Finding the biaxial strain in the (0001) plane that gives HgSn2Te2Se (P-3m1) a set volume per atom

We want the biaxial strain in the (0001) plane at which the volume per atom of HgSn2Te2Se (P-3m1) reaches 29.112 Å³, within 0.020 Å³. PET-MAD-S 1.6 calculations in UPET answer this. We can run the calculation only at -1.5, -1, -0.5 and 0 %.

Run one uses -1.5 % and yields 28.969 Å³.
Here stretching a crystal usually gives it more volume. Our result is too low, so -0.5 % is the sensible next step. It yields 29.243 Å³.
Fit a straight line to the last two points. It predicts the target at about -0.98 %. At -1 %, the nearest setting, we obtain 29.107 Å³.
That is close enough to 29.112 Å³, and we stop here after three runs.

Here are all the runs in order.

```json
[
  {"strain (%)": -1.5, "volume per atom (Å³)": 28.969},
  {"strain (%)": -0.5, "volume per atom (Å³)": 29.243},
  {"strain (%)": -1, "volume per atom (Å³)": 29.107}
]
```